This search looks for the share of Ga replaced by In at which GaAs (zinc blende) has a lattice parameter a of 5.9879 Å, within 0.0200 Å. Each run uses PBEsol in GPAW. Runs are available only at 0, 25, 50, 75 and 100 %.

The first run, at 100 %, gives 6.0782 Å. The starting setting was the most extreme one available. Its value exceeded the target. Settings on the far side do not exist, so the search moved the other way. With 75 %, the value is 5.9812 Å. The target of 5.9879 Å is reached within the tolerance. The search ends here after two runs.